## Finding a target volume per atom for SnTe (rock salt) by varying the pressure

Using PBE in the unnamed code, we calculate the volume per atom of SnTe (rock salt) at several settings of the pressure, looking for the one that gives 28.9 Å³ within 1.0 Å³. Runs are available at -1, 0, 15, 30, 50, 75 and 100 GPa and at no other settings.

A first calculation at 50 GPa yields 20.9 Å³. Our current value is too low. Because pressure lowers the volume per atom, the next run uses 15 GPa, and the result is 26.3 Å³. Drawing a straight line through the last two results, we expect the target near -1.9 GPa. We run at -1 GPa, the closest setting we can use, and get 33.8 Å³. Since -1 GPa and 15 GPa bracket the target, the next run goes in between, at 0 GPa. The result is 32.9 Å³. This search does not succeed. The neighbouring settings 0 GPa and 15 GPa give results on either side of the target of 28.9 Å³, but both are outside the tolerance. The closer result belongs to 15 GPa, at 26.3 Å³. Joining the two results with a straight line, we would expect the target at about 9.1 GPa.